Finding a target surface energy among films with (110) faces that contain iridium

Sought here is a crystal among 16 films with (110) faces that contain iridium with a surface energy of 1.454 J/m², within 0.070 J/m². Values come from MACE-MPA-0 in MACE, one candidate at a time. Earlier calculations give the mean nearest-neighbour distance of each candidate:

```
candidate	crystal structure	film	mean nearest-neighbour distance (Å)
IrSnO4(110)	I4_1md	6.9 Å	1.986
CuIr(110)	P4/mmm	7.5 Å	2.582
PdIr(110)	P4/mmm	7.8 Å	2.628
VIr(110)	P4/mmm	5.8 Å	2.639
Sc2PtIr(110)	P4/mmm	9.1 Å	2.749
IrO2(110)	rutile	12.6 Å	1.981
Al3NiCuIr(110)	P4mm	6.3 Å	2.508
IrRu(110)	P4/mmm	11.4 Å	2.626
NiIrSiGe(110)	Pmm2	4.5 Å	2.431
Ni2CuIr(110)	Pmmm	6.4 Å	2.550
AlIr(110)	CsCl type	10.5 Å	2.564
Ni2AuIr(110)	Pmmm	4.3 Å	2.544
Al2CoIr(110)	Heusler	12.4 Å	2.514
Co3IrRu(110)	I4mm	7.4 Å	2.431
NiIrSi2(110)	Pmm2	6.7 Å	2.348
TiIrSi2(110)	Pmc2_1	8.9 Å	2.417
```

Guiding the choice is a trend from earlier results for films with (110) faces that contain iridium: those with a larger mean nearest-neighbour distance mostly have a higher surface energy.

The first candidate is IrO2(110), and its surface energy comes out as 1.301 J/m².

Below target, so the search moves to a larger mean nearest-neighbour distance: NiIrSi2(110) at 2.348 Å gives 1.173 J/m².

Against expectation, NiIrSi2(110) lands further from the target. Clearly mean nearest-neighbour distance alone does not decide, and the search continues. With the value too low, NiIrSiGe(110) is tried next for its larger mean nearest-neighbour distance of 2.431 Å. Result: 0.826 J/m².

Contrary to the rule of thumb, NiIrSiGe(110) takes the result away from the target, showing that mean nearest-neighbour distance is not the whole story. Searching continues. Since the result falls short of the target, VIr(110) follows, with a larger mean nearest-neighbour distance of 2.639 Å, and yields 2.829 J/m².

Linear estimate: a mean nearest-neighbour distance near 2.496 Å. The closest remaining candidate is Al3NiCuIr(110) at 2.508 Å, which yields 1.405 J/m².

The search ends here, after five runs: this crystal meets the target, 1.454 J/m².